### Which of the crystals of three elements reaches the wanted longitudinal speed of sound

Calculations with SCAN in GPAW are used to find which of 8 crystals of three elements has a longitudinal speed of sound of 6.803 km/s. Candidates are taken one by one, and a deviation of up to 0.100 km/s is accepted.

The volume per atom of each candidate is known from earlier calculations:

| candidate | structure | volume per atom (Å³) |
|---|---|---|
| HfNiGe | half-Heusler | 16.101 |
| ZnBeS2 | P-4m2 | 16.817 |
| CaLiH3 | cubic perovskite | 9.379 |
| ZrPtGe | half-Heusler | 19.067 |
| HfNiSi | half-Heusler | 15.659 |
| Na3AuO | Pm-3m | 18.608 |
| Li3AuO | Pm-3m | 12.227 |
| Rb3AuO | Pm-3m | 33.198 |

The search relies on a trend seen in earlier results for crystals of three elements. Those with a larger volume per atom mostly have a lower longitudinal speed of sound.

Rb3AuO is calculated first. The result is 2.655 km/s.

That is too low, so the next candidate has a smaller volume per atom: ZnBeS2, with 16.817 Å³. It gives 6.758 km/s.

That settles it: this is the crystal that was looked for.